At which pressure does the lattice parameter c of Si2N2O (Cmc2_1) come to 4.8125 Å, within 0.0100 Å? We find out with LDA in Quantum ESPRESSO 7.5. Only a fixed set of settings is available: 0, 4, 8 and 12 GPa.

The first run, at 0 GPa, gives 4.8334 Å. Our current result is too high. Because pressure usually shortens the lattice parameters, we choose 8 GPa next. That run gives 4.7334 Å. Between 0 GPa and 8 GPa the value crosses the target. At 4 GPa, inside this range, we find 4.7835 Å. The search ends without a match. Results for 0 GPa and 4 GPa bracket the target of 4.8125 Å, but both miss the tolerance. We report 0 GPa as the closest, at 4.8334 Å. Linear interpolation puts the target near 1.7 GPa.